Search over biaxial strain in its plane for a chosen maximum zone-centre phonon frequency without LO shift in SnTeSe (single layer)

Runs with PBEsol in VASP 6.6.1 are used to locate the biaxial strain in its plane at which the maximum zone-centre phonon frequency without LO shift of SnTeSe (single layer) equals 207.0 cm⁻¹, within 0.4 cm⁻¹. Runs can be set up at 0, +1.2, +2.4 and +3.6 %. Intermediate settings are not possible.

Initial setting 0 %. Result: 215.4 cm⁻¹.
The starting setting was the end of the available range, and its value was too high. The search can move in one direction only. Next: +1.2 %, giving 211.8 cm⁻¹.
A straight line through the last two runs reaches the target at about +2.8 %. Nearest available setting +2.4 %: 209.0 cm⁻¹.
Straight-line estimate: +3.3 %. Next run at the nearest available setting, +3.6 %. Result 206.7 cm⁻¹.
The target was 207.0 cm⁻¹, and this result is within tolerance. Done.